Band gap of KCaCO3F (P-6m2) as a function of biaxial strain in the (0001) plane

For KCaCO3F (P-6m2), which biaxial strain in the (0001) plane gives a band gap of 4.782 eV? Within 0.007 eV is close enough. Calculations with revTPSS in VASP 6.6.1 will tell. The structures were relaxed beforehand with r2SCAN. Calculations can be run at -2, -1, 0, +1 and +2 %, and at no other setting.

The first run is at -1 %. It gives 4.855 eV. That is too high. A second point is needed to see the trend. At +1 % the value is 4.803 eV.

Fit a straight line to the last two points. It meets the target at about +1.8 %. So the next run is at +2 %, the nearest setting, and gives 4.766 eV. We stop here with no setting found. Between the neighbours +1 % and +2 %, the results straddle 4.782 eV. Neither is within the tolerance. +2 % is nearest, giving 4.766 eV. A straight line through both results hits the target at around +1.6 %.